# Finding the pressure that gives NbPb2BiO6 (Pmm2) a chosen volume per atom

Our goal: tune the pressure until the volume per atom of NbPb2BiO6 (Pmm2) comes to 15.63 Å³, to within 0.07 Å³. Each run is an r2SCAN+rVV10 calculation done in VASP. Keep in mind that runs are possible only at 0, 2, 4 and 6 GPa, and at no other setting.

Starting at 0 GPa, we get 16.57 Å³. Here the physics tells us where to go: pressure lowers the volume per atom. Our value is too high, so we step to 2 GPa and get 16.04 Å³. Putting a straight line through the last two results puts the target at roughly 3.5 GPa. The closest setting is 4 GPa, and there we get 15.59 Å³. The answer is 4 GPa, with 15.59 Å³. That makes three runs altogether.